Among 11 crystals of space group P6_3/mmc, the task is to find one with a basal-plane phonon-limited resistivity at 300 K of 56.39 μΩ cm, within 3.00 μΩ cm. Candidates were run with PBEsol in the unnamed plane-wave code, one by one.

Earlier calculations give the following values of Drude plasma energy for the candidates.

| candidate | Drude plasma energy (eV) |
|---|---|
| RuB2 | 3.582 |
| LiAuGe | 6.543 |
| BaZnSi | 2.290 |
| LaCuSi | 2.484 |
| Y | 3.618 |
| Au | 8.669 |
| Sc2In | 2.876 |
| Ti2Ga | 3.640 |
| Pd | 5.774 |
| ReB2 | 6.132 |
| Pt | 6.911 |

The choice is guided by earlier results for crystals of space group P6_3/mmc. In these, crystals with a higher Drude plasma energy mostly have a lower basal-plane phonon-limited resistivity at 300 K.

1. The search begins with RuB2, which gives 91.64 μΩ cm.
2. Too high, so we looked for a higher Drude plasma energy. The choice is Pd, whose Drude plasma energy is 5.774 eV, and the result is 13.40 μΩ cm.
3. Below the target, so the search turns to a lower Drude plasma energy. For Y, with a Drude plasma energy of 3.618 eV, the result is 56.88 μΩ cm.

This crystal is the one we were looking for, so the search stops here.